A search among films that contain aluminium for a wanted value of ionisation energy

Among 14 films that contain aluminium, I looked for one with an ionisation energy of 7.44 eV (within 0.10 eV), calculating candidates one by one with PBE in the unnamed plane-wave code.

Earlier calculations provide the band gap for every candidate, as shown in the following table.

| candidate | crystal structure | film | band gap (eV) |
|---|---|---|---|
| KAlF4(100) | I-4m2 | 18.3 Å | 6.098 |
| ScAl2InO6(001) | P2_1/c | 10.3 Å | 1.782 |
| AlGaBAs3(11-20) | P3m1 | 9.6 Å | 0.638 |
| AlGa2As2P(11-20) | P3m1 | 10.0 Å | 0.902 |
| AlB2P3(110) | Cmc2_1 | 5.2 Å | 0.917 |
| AlGa2P3(010) | – | 12 Å, P at the surface | 1.202 |
| NbAlO4(100) | C2/m | 5.8 Å | 3.595 |
| Y2ScAlO6(11-20) | P-6m2 | 3.5 Å | 3.544 |
| ScAlN2(001) | – | 9 Å, Al at the surface | 0.551 |
| Al4GaP5(100) | Imm2 | 3.9 Å | 2.249 |
| ScAlGaN3(010) | C2/c | 9.3 Å | 1.484 |
| Al5GaAs6(10-10) | P31m | 6.1 Å | 0.921 |
| ScAl6In2N9(11-20) | – | 10 Å, Sc at the surface | 1.521 |
| Al4Ga6Sb5P5(11-20) | – | 9 Å, P at the surface | 0.493 |

Among films that contain aluminium, a larger band gap has generally gone together with a higher ionisation energy in earlier results. The selection here is guided accordingly. Starting with ScAl2InO6(001), the result is 6.91 eV. That is too low, so the next candidate should have a larger band gap: Y2ScAlO6(11-20), at 3.544 eV. It gave 5.91 eV. The result for Y2ScAlO6(11-20) moved away from the target, against the rule of thumb, so the band gap is evidently not all that counts. Since the result is below the target, I chose a crystal with a larger band gap, namely KAlF4(100) (6.098 eV), which gave 8.88 eV. Since the result is above the target, I chose a crystal with a smaller band gap, namely NbAlO4(100) (3.595 eV), which gave 7.48 eV. The result agrees with 7.44 eV, which identifies this crystal as the one sought.